Screening crystals that contain nickel for a set density

Here we ask which of 12 crystals that contain nickel comes within 0.3 g/cm³ of a density of 11.7 g/cm³. Calculations with PBEsol in VASP are run for one candidate after another. The mean atomic mass of the candidates is already available and is listed here.

```
candidate            mean atomic mass (u)
Co2NiPtB4 (Pm)                       51.9
Al4Ni3 (C2/m)                        40.6
NiIrRuGe (P4mm)                     106.2
Ni2P (Pnma)                          49.5
MnInNiAu (P4_2/mmc)                 106.4
V3Ni2 (I4/mmm)                       54.0
Mg3Ni (Cu3Au type)                   32.9
VNiPt (P4/mmm)                      101.6
Mn2Co3Ni3 (Pmm2)                     57.8
Hf2CoNi3Si4 (P-4m2)                  70.4
NiHO2 (Cmcm)                         22.9
BaNiSe3 (P6_3/mmc)                   86.6
```

Among crystals that contain nickel, a higher mean atomic mass usually goes with a higher density, according to earlier results. This helps us decide which candidate to try next. Our first calculation is for Ni2P, with a result of 7.6 g/cm³. Too low. The next candidate should have a higher mean atomic mass, so we pick VNiPt, with 101.6 u, and get 11.6 g/cm³. This crystal matches the target of 11.7 g/cm³, so the search ends after two runs.